### Screening films with (100) faces by minimum direct gap

The task was to find, among 13 films with (100) faces, one whose minimum direct gap was 1.27 eV within 0.10 eV. Candidates were calculated one at a time with PBE in VASP 6.6.1.

Values of mean nearest-neighbour distance for all candidates were already available from earlier calculations:

```
candidate         crystal structure    film  mean nearest-neighbour distance (Å)
Pb5SeS4(100)                   C2/m  18.5 Å                                2.853
NaAg4Br5(100)                  C2/m  17.9 Å                                2.791
YZnAsO(100)                  P4/nmm   4.0 Å                                2.283
Zn3Cd2TeSe4(100)               Imm2   6.3 Å                                2.529
Zn5TeSe2S2(100)               I-4m2   4.0 Å                                2.357
LaSbTe(100)                  P4/nmm   4.4 Å                                3.069
LiC(100)                       Immm   9.1 Å                                1.716
MgSiO3(100)                    C2/m  18.9 Å                                1.717
Ga2SbP(100)                  Pmn2_1   8.3 Å                                2.432
Hg5Te3Se2(100)                 Imm2   9.2 Å                                2.702
Na4ZrCO6(100)                    C2  14.0 Å                                1.826
NbGaO4(100)                    Cmmm   6.5 Å                                1.856
Tl2Ag2AsCl(100)              Pmn2_1   4.6 Å                                2.694
```

The choice was guided by earlier results for films with (100) faces: a larger mean nearest-neighbour distance mostly went with a smaller minimum direct gap.

The search began with LaSbTe(100), at 0.27 eV. The result was below the target, so Hg5Te3Se2(100) came next, at a smaller mean nearest-neighbour distance of 2.702 Å. It gave 0.64 eV. To bring the value up, we picked Ga2SbP(100), with a smaller mean nearest-neighbour distance of 2.432 Å, and obtained 1.58 eV. The linear estimate pointed to a mean nearest-neighbour distance of about 2.521 Å. Among the remaining candidates, Zn3Cd2TeSe4(100) was nearest with 2.529 Å, and it gave 1.47 eV. A linear estimate from the last two results gave a mean nearest-neighbour distance of about 2.705 Å. The closest remaining candidate was Tl2Ag2AsCl(100) (2.694 Å), which gave 1.28 eV. This was the crystal being looked for, and the search ended there.